This report covers a search for the share of Cu replaced by Pt that gives Cu (fcc) a volume per atom of 11.856 Å³ within 0.200 Å³, based on PBEsol calculations in GPAW 26.7.0. Calculations are restricted to the settings 0, 25, 50, 75 and 100 %.

The first run, at 50 %, gives 13.345 Å³. This is too high, and the direction is not yet known. A second run at 75 % gives 14.224 Å³. A straight line through the last two runs reaches the target at about 8 %. The nearest available setting, 0 %, gives 11.458 Å³. The target lies between the results at 0 % and 50 %. The next run, at 25 %, gives 12.437 Å³. The target of 11.856 Å³ lies between the results for 0 % and 25 %, which are neighbouring settings, but neither result falls within tolerance. The closest is 0 %, at 11.458 Å³. Linear interpolation between the two reaches the target at about 10 %. The search ends without a matching setting.